The question is which biaxial strain in the (001) plane gives TaVH (Cm) a mean nearest-neighbour distance of 1.813 Å, with a tolerance of 0.001 Å. PBEsol calculations in Quantum ESPRESSO settle it. The available settings are -3, -2, -1 and 0 %. No other setting can be run.

The search begins at 0 %, with a result of 1.825 Å. It is known that stretching a crystal usually moves its atoms apart. Because the current value is too high, the next run used -2 % and obtained 1.813 Å. That result is within the tolerance, and the search stops after two runs.